## Solution: choosing the biaxial strain in the (0001) plane that gives NbW3SeS7 (P3m1) its wanted mean nearest-neighbour distance

The task is to find the biaxial strain in the (0001) plane at which NbW3SeS7 (P3m1) has a mean nearest-neighbour distance of 2.421 Å, within 0.001 Å. The runs use r2SCAN+D3(BJ) in VASP. Results can be obtained for -1.5, -0.75, 0, +0.75 and +1.5 %, and for no other settings.

At 0 %, the first run gives 2.431 Å.

Next step: -0.75 %, chosen because the value is too high and stretching a crystal usually moves its atoms apart. This run gives 2.426 Å.

Next comes -1.5 %, the available setting nearest to -1.50 %, where a straight line through the last two runs reaches the target. It gives 2.421 Å.

Here the result meets the target of 2.421 Å within the tolerance, and the search is finished.